The in-plane stress of Al2CuRh (P4/mmm) should come to -1.64 GPa, within 0.30 GPa. I search over the biaxial strain in the (001) plane, with PBE in CP2K. The available settings are -2, -1, +1 and +2 %, and nothing in between.

I begin with -2 % and get -3.34 GPa. The value so far is too low. Since more stretching needs more tensile stress, I moved to -1 %, which gave -1.56 GPa. This result is within the tolerance, so no further runs are needed.